For B4AsP2N (Amm2), which pressure brings the density to 3.889 g/cm³, within 0.010 g/cm³? Each trial is a PET-OMat-S calculation in UPET 0.3.1. The available settings are 0, 4, 8 and 12 GPa. There are no runs at any other setting.

The first calculation, at 0 GPa, yields 3.713 g/cm³. We know that pressure raises the density. With the current value too low, that points to 8 GPa, and the run there gives 3.884 g/cm³. Inside the tolerance. The search finishes after two runs.